**The biaxial strain in its plane at which BN (single layer) attains a given ionisation energy**

The task is to find the biaxial strain in its plane that brings the ionisation energy of BN (single layer) to 6.62 eV, within 0.01 eV, with HSE06 calculations in VASP 6.6.1. The calculations start from structures relaxed earlier with PBEsol. No settings other than 0, +0.75, +1.5 and +3 % were accessible to the calculations.

The first run, at +0.75 %, gives 6.65 eV. With the value too high and only one run so far, a second run at 0 % is needed. It yields 6.62 eV. The result meets the target of 6.62 eV within the tolerance, so the search stops here.